Control of the minimum direct gap of SrSnO3 (Pnma) through the strain along [010] under uniaxial stress

The aim was a minimum direct gap of 1.81 eV for SrSnO3 (Pnma), within 0.01 eV, by varying the strain along [010] under uniaxial stress. Calculations used PBE in Quantum ESPRESSO. Only -1, 0, +1 and +2 % are available as settings for the runs.

The run at 0 % gives 1.84 eV. Too high. The next run, at +2 %, shows which way to go: it gives 1.79 eV. A straight line through the last two runs reaches the target at about +1.2 %. The nearest available setting is +1 %, which gives 1.81 eV. The search stops here, since the result matches 1.81 eV within the tolerance.